Picking out one of the crystals that contain germanium by its mean nearest-neighbour distance

Goal: find, among 14 crystals that contain germanium, a crystal with a mean nearest-neighbour distance of 1.89 Å, within 0.04 Å. We run r2SCAN in VASP 6.6.1 on one candidate at a time.

Here's the mean atomic mass of each candidate, which we already know:

| candidate | mean atomic mass (u) |
|---|---|
| V3Ge4Sn (P-43m) | 70.3 |
| Cs4GePb3Br12 (Im-3m) | 109.2 |
| TiCu4GeSe6 (Cm) | 70.7 |
| SiGeSn (Imm2) | 73.1 |
| SiGe2SnO8 (C2) | 35.0 |
| ZrTiGe2O8 (P2) | 34.4 |
| La2Zn6GeSn2 (Amm2) | 89.1 |
| Sc2HfGeO7 (Cm) | 41.2 |
| GeC (R3m) | 42.3 |
| Ge2SnO6 (C2/c) | 40.0 |
| ZrHfTi2Si2Ge2 (Pm) | 70.9 |
| Ge5SnTeSe5 (P3m1) | 83.7 |
| Si4Ge3Pb2C3 (P3m1) | 65.1 |
| MgCu2GeSe2S2 (C2) | 55.8 |

For crystals that contain germanium, a higher mean atomic mass has mostly gone with a larger mean nearest-neighbour distance in earlier results, so that's a useful guide here.

Our first calculation is for V3Ge4Sn, and it gives 2.48 Å. Since the result is above the target, we pick Ge2SnO6 with its lower mean atomic mass of 40.0 u. That gives 1.77 Å. The linear estimate from the last two results says mean atomic mass should be about 45.1 u. We take GeC, with 42.3 u, the closest left, and get 1.98 Å. The value being too high, the search turns to Sc2HfGeO7, which has a lower mean atomic mass (41.2 u). Its calculated value is 1.88 Å. So this is the crystal we were looking for.